# Dependence of the Poisson's ratio of CdSe (zinc blende) on share of Se replaced by S

A target Poisson's ratio of 0.358 for CdSe (zinc blende), within 0.002, is approached by varying the share of Se replaced by S, with each run computed using PET-MAD-S 1.6 in UPET. The accessible settings were limited to 0, 25, 50, 75 and 100 %, and no intermediate values were considered.

An initial run at 100 % yields 0.390. The value from the first run at an extreme setting was found to be too high, which left settings on one side only. 75 % was taken next and gave 0.383. Proceeding further in the same direction, a calculation at 50 % is performed and gives 0.374. A straight line through the last two runs reaches the target at about 6 %. The nearest available setting, 0 %, gives 0.357. The target of 0.358 is thus met within the tolerance, and no further runs were required.